Calculations with LDA in GPAW are used to locate the share of As replaced by P at which the mean nearest-neighbour distance of AlAs (zinc blende) equals 2.3579 Å to within 0.0020 Å. Runs are available only at 0, 16.7, 66.7, 83.3 and 100 %.

Run 1 at 66.7 %: 2.3668 Å. The result is above the target. To learn the direction, a run at 16.7 % follows, which gives 2.4049 Å. From the last two runs, a straight line places the target at roughly 78 %, so the nearest available setting, 83.3 %, is run next and gives 2.3588 Å. The result matches the target of 2.3579 Å within the tolerance, so the search stops after three runs.